Which of the crystals of three elements has the minimum direct gap we need

Among 9 crystals of three elements, the aim was to find one whose minimum direct gap is 1.5 eV, give or take 0.1 eV. Each candidate was calculated in turn with PBEsol0, using VASP 6.6.1. Bear in mind that the structures were relaxed with a different method, r2SCAN, before these runs.

We already have the mean atomic mass for all of them, as listed here.

```
candidate	mean atomic mass (u)
CuBiF4 (R-3m)	58.09
AlIn4Sb5 (R3m)	109.51
AlIn4N5 (R3m)	55.63
Al4Sb3As (Amm2)	68.52
AlIn4As5 (R3m)	86.09
Hg4Se3S (P-43m)	133.92
Hg5TeSe4 (I-4m2)	144.64
AlIn4P5 (R3m)	64.11
In3AsP2 (Imm2)	80.22
```

Within crystals of three elements, earlier results point to a smaller minimum direct gap for those with a higher mean atomic mass in most cases, so I used that as a guide.

First up was AlIn4P5, at 2.3 eV. Too high, so I moved to a crystal with a higher mean atomic mass, namely AlIn4As5 (86.09 u), which gave 1.1 eV. Going by a straight line through the last two results, the target should lie at a mean atomic mass near 78.76 u. I chose In3AsP2 (80.22 u), the closest of those not yet tried, and got 1.5 eV. So this is the crystal in question, and the search ended after three runs.